**Volume per atom of In8As3P5 (Pm) and the strain along [100] under uniaxial stress required for a given value**

This entry determines, by calculations with GFN1-xTB in tblite, the strain along [100] under uniaxial stress that brings the volume per atom of In8As3P5 (Pm) to 27.21 Å³ within 0.02 Å³. Runs can be performed only at 0, +0.8, +1.6 and +2.4 %.

Starting at 0 %, one obtains 27.09 Å³.
The value so far is too low. Since stretching a crystal usually gives it more volume, the next setting is +1.6 %, which gives 27.27 Å³.
A straight line through the last two runs reaches the target at about +1.07 %. The nearest available setting, +0.8 %, gives 27.18 Å³.
The target of 27.21 Å³ lies between the results for +0.8 % and +1.6 %, which are neighbouring settings, but neither falls within the tolerance. The closer of the two is +0.8 %, at 27.18 Å³. A linear interpolation between them reaches the target at about +1.07 %.